# Which of the films that contain titanium meets a target work function

Calculations with PBEsol in Quantum ESPRESSO 7.5 search 12 films that contain titanium for a work function of 4.861 eV, within 0.060 eV, one candidate at a time.

The table below collects the mean nearest-neighbour distance of every candidate, taken from earlier calculations.

| candidate | crystal structure | film | mean nearest-neighbour distance (Å) |
|---|---|---|---|
| Ti2AuPt(110) | P4/mmm | 8.0 Å | 2.68 |
| TiW3(010) | Cmmm | 9.0 Å | 2.69 |
| TiNbC(11-20) | P3m1 | 7.6 Å | 2.06 |
| TiW4(010) | Fmmm | 9.0 Å | 2.68 |
| TiNbC2(11-20) | R-3m | 6.2 Å | 2.07 |
| TiSiGe(010) | C2/c | 4.2 Å | 2.53 |
| ZrTiSi4(110) | F222 | 4.2 Å | 2.46 |
| TiMo3CN(010) | Imm2 | 8.5 Å | 2.05 |
| Ti4Si3C(001) | – | 10 Å, C at the surface | 2.31 |
| TiSi(010) | Pnma | 3.6 Å | 2.47 |
| TiNiSi(110) | half-Heusler | 5.9 Å | 2.32 |
| TiFe2Si(110) | Heusler | 8.0 Å | 2.39 |

Earlier results indicate that, within films that contain titanium, the work function is mostly larger where the mean nearest-neighbour distance is larger. This trend guides the selection.

The first candidate is TiNbC2(11-20), and its work function is 3.982 eV.

That is too low, so the next candidate has a larger mean nearest-neighbour distance: ZrTiSi4(110), at 2.46 Å. It gives 3.599 eV.

The calculation for ZrTiSi4(110) departs from the target instead of approaching it. Other factors besides the mean nearest-neighbour distance clearly play a part, and the search proceeds. Since the value is too low, the search moves to TiW3(010), whose mean nearest-neighbour distance is larger at 2.69 Å. Its result is 4.844 eV.

The search therefore ends with this crystal, after three runs.